Locating a specified Fermi velocity among crystals of two elements

Target: a Fermi velocity of 3.23 ×10⁵ m/s, within 0.20 ×10⁵ m/s, among 14 crystals of two elements. Each candidate is calculated with LDA in Quantum ESPRESSO 7.5, one after the other. Before these calculations, all structures had been relaxed with r2SCAN. The mean atomic mass of each candidate is already known and is listed below.

| candidate | structure | mean atomic mass (u) |
|---|---|---|
| ZrAl | Cmcm | 59.10 |
| PtRu | WC type | 148.07 |
| HfSi | Cmmm | 103.29 |
| IrAs | NiAs type | 133.57 |
| TiAl | Cmcm | 37.42 |
| Nb2W | I4/mmm | 123.22 |
| Cr2Al | I4/mmm | 43.66 |
| SnC | WC type | 65.36 |
| TiCo | CsCl type | 53.40 |
| Cr2Ga | I4/mmm | 57.91 |
| FeTe | NiAs type | 91.72 |
| VNi3 | I4/mmm | 56.76 |
| HfAl | Cmcm | 102.74 |
| YGe | Cmcm | 80.77 |

The choice of candidate follows a trend from earlier results for crystals of two elements: where the mean atomic mass is higher, the Fermi velocity is mostly higher as well. The first candidate is Cr2Al, with a Fermi velocity of 2.75 ×10⁵ m/s. Since the value is below the target, a crystal with a higher mean atomic mass is chosen next. This is TiCo, at 53.40 u, and it gives 3.16 ×10⁵ m/s. The value meets the target 3.23 ×10⁵ m/s within the tolerance, so this crystal is the result of the search.